To find the strain along [001] under uniaxial stress that brings the volume per atom of MgSiN2 (I-42d) to 10.839 Å³ (within 0.004 Å³), I ran a series of PBE calculations in Quantum ESPRESSO 7.5. For this I'm restricted to runs at -1.6, -0.8, 0, +0.8 and +1.6 %.

My first run was at -0.8 %, which gives 10.797 Å³.
So far the value is too low. We know that stretching a crystal usually gives it more volume, so the next setting I tried was 0 %. It gave 10.818 Å³.
A linear estimate from the last two runs gives roughly +0.80 %, so the next run was at +0.8 %, the closest I can do, with 10.839 Å³.
That is within the tolerance, so I stopped there.